## Biaxial strain in the (0001) plane as a handle on the volume per atom of FeSn (P6/mmm)

The goal is to find the biaxial strain in the (0001) plane at which the volume per atom for FeSn (P6/mmm) comes to 18.924 Å³, within 0.050 Å³. I ran PBE calculations in Quantum ESPRESSO at several settings. The calculations can only be done at -1.2, 0, +1.2 and +2.4 %. Any answer has to come from that set.

The first setting tried is +1.2 %, which gives 18.548 Å³. The current value is too low, and stretching a crystal usually gives it more volume. That makes +2.4 % the sensible next step. It gave 18.896 Å³. Good enough, as it's inside the tolerance, and the search ends there.